At which share of Mg replaced by Zn does the volume per atom of MgGeO3 (C2/c) come to 11.322 Å³, within 0.030 Å³? Calculations with SevenNet-l3i5 in SevenNet are used to answer this. Calculations are available only at the following settings: 0, 25, 50, 75 and 100 %.

At 100 %, the first run yields 12.546 Å³.
The search proceeds to 50 % and obtains 11.649 Å³. This follows from the first run, made at the edge of the range, having returned too high a value, which left only one side to explore.
The last two runs, joined by a straight line, point to about 32 %. The nearest setting that can be used is 25 %, giving 11.378 Å³.
The step was in the right direction but fell short. A run further on, at 0 %, yields 11.309 Å³.
As this falls within the tolerance, the search is complete.
Interpolated between the runs, the setting for exactly 11.322 Å³ is about 4.7 %.